Locating the target elastic constant C44 in a screen of crystals that contain carbon

Goal: find which of 12 crystals that contain carbon has an elastic constant C44 of 129.0 GPa, within 6.0 GPa. Candidates are calculated one at a time with PET-MAD-S 1.6 in UPET 0.3.1.

Known formation energy of the candidates, from earlier calculations:

| candidate | formation energy (eV/atom) |
|---|---|
| NbSi3C4 (P3m1) | -0.15 |
| Nb5MoB3C3 (P3m1) | -0.54 |
| LiIn2TlC2 (P-6m2) | 0.31 |
| TaNb3C4 (Pm-3m) | -0.70 |
| Ta5VC6 (P-3m1) | -0.70 |
| Zr2Hf2C3N (R-3m) | -1.35 |
| WMoC (P3m1) | -0.05 |
| TiWC (R3m) | -0.51 |
| LuYP4C4 (P4/m) | 0.23 |
| TiAlMoC (P-3m1) | -0.51 |
| Zr3CN (R-3) | -1.26 |
| HfMoC (P31m) | -0.55 |

Among crystals that contain carbon, a higher formation energy has mostly gone with a lower elastic constant C44 in earlier results, and the choice follows this.

1. WMoC comes first and gives 113.0 GPa.
2. The value falls short, so we choose a lower formation energy. NbSi3C4, with -0.15 eV/atom, gives 85.0 GPa.
3. Contrary to the rule of thumb, NbSi3C4 moved the result away from the target. Formation energy alone does not decide it, and we go on. Since the value is too low, we pick Nb5MoB3C3, whose formation energy is lower at -0.54 eV/atom. The result is 130.5 GPa.

This crystal fits the target within tolerance, so the search stops here.